The search covers 10 crystals that contain barium and seeks a band gap of 2.114 eV, within 0.100 eV, using PBEsol in the unnamed plane-wave code for one candidate after another. Earlier calculations give the mean nearest-neighbour distance of each candidate, as the following table lists.

| candidate | structure | mean nearest-neighbour distance (Å) |
|---|---|---|
| Ba3HfSn2O9 | P-3m1 | 2.2326 |
| BaCaGaRuO6 | F-43m | 2.1090 |
| Ba2Al3GaO8 | P3 | 1.9127 |
| Ba5SeS4 | C2/m | 3.1654 |
| Ba3HfTi2O9 | Cmmm | 2.1437 |
| Ba2FeHgS4 | P4/mmm | 2.5146 |
| BaHfAs2 | R-3m | 2.8529 |
| Ba4CdO5 | I4/m | 2.5296 |
| Ba2LaNbO6 | C2/m | 2.1682 |
| BaSrPCl | P4/mmm | 3.1150 |

Among crystals that contain barium, a larger mean nearest-neighbour distance mostly goes with a smaller band gap, according to earlier results. The search uses this to choose candidates.

1. Ba5SeS4 comes first and gives 1.951 eV.
2. The value is too low, so BaSrPCl, with a smaller mean nearest-neighbour distance of 3.1150 Å, comes next and gives 0.000 eV.
3. The result for BaSrPCl moves away from the target, against the rule of thumb, so the mean nearest-neighbour distance does not settle the matter alone. Since the value lies below the target, the search picks Ba4CdO5, whose mean nearest-neighbour distance of 2.5296 Å is smaller. It gives 2.097 eV.

The crystal therefore fits the target, which ends the search.